My aim in this section is to find the uniaxial strain along z at which ZnS (wurtzite) attains an energy above the undeformed crystal of 3.1 meV/atom, to within 0.3 meV/atom. The calculations were done with PBEsol, using the unnamed plane-wave code. Calculations are available only at the following settings: +1.2, +1.8, +2.4 and +3 %.

I started the search at +2.4 %, where the value comes out as 5.0 meV/atom. The value so far is too high. Since the energy rises as the crystal is deformed further, I move to +1.2 %, which gives 1.3 meV/atom.

Since the target is bracketed by the runs at +1.2 % and +2.4 %, the next run was at +1.8 %, between the two. The result is 2.9 meV/atom. This lies within the tolerance of the target, so I end the search here, after three runs.